Finding the biaxial strain in the (001) plane that gives FeF3 (ReO3 type) the wanted volume per atom

The aim is to locate the biaxial strain in the (001) plane for which FeF3 (ReO3 type) has a volume per atom of 14.35 Å³, accurate to 0.03 Å³, and VASP 6.6.1 calculations at the r2SCAN level serve this purpose. Because runs can be performed only at -0.8, 0, +0.8 and +1.6 %, the discussion that follows is confined to these settings.

Starting at +0.8 %, one obtains 14.56 Å³.
The result so far was too high, and since stretching a crystal usually gives it more volume, the next run used -0.8 %, which gave 14.16 Å³.
A straight line through the last two runs reaches the target at about -0.04 %, and the nearest available setting, 0 %, gives 14.36 Å³.
With 14.36 Å³ at 0 %, the target of 14.35 Å³ is met after three runs.